### Matching a target volume per atom within a set of crystals of space group I4mm

Objective: one of 14 crystals of space group I4mm with a volume per atom of 11.46 Å³, to within 0.40 Å³. Method: SevenNet-0 in SevenNet 0.13.0, one candidate per run.

For guidance, the already known mean atomic mass of the candidates is tabulated below.

```
candidate       mean atomic mass (u)
BaNb2Al2Pb3O12                  59.5
Nb3RuCN2                        60.0
WSiGe                           94.9
CaIrSi3                         63.3
In2Ni3Pd                        85.4
CaTiCuO4                        30.8
TaSbS5                          66.1
Sr3ZrOsO7                       54.7
Sr2Mn2ZnAs3                     71.9
ZrHfTiN3                        59.9
Ba3SrZr2Sn2O12                  55.6
CuAg2Mo2                        94.2
Ti4V4Mn4FeCo3                   53.0
HfTiGe2O6                       46.8
```

Earlier results for crystals of space group I4mm show that a higher mean atomic mass mostly accompanies a larger volume per atom. This trend guides the choice of candidates.

1. Initial candidate: CaIrSi3, with 17.61 Å³.
2. The next candidate, Ti4V4Mn4FeCo3, has a lower mean atomic mass of 53.0 u, chosen because the last result was too high. Its result is 12.41 Å³.
3. This is above the target, so the next candidate has a lower mean atomic mass: HfTiGe2O6, with a mean atomic mass of 46.8 u. It gives 13.27 Å³.
4. Contrary to the rule, the result for HfTiGe2O6 is further from the target. Mean atomic mass therefore does not fully control the result. Since the result is too high, the next candidate has a lower mean atomic mass. CaTiCuO4, with 30.8 u, gives 11.14 Å³.

This crystal is therefore identified as the one sought, and no further candidates are examined.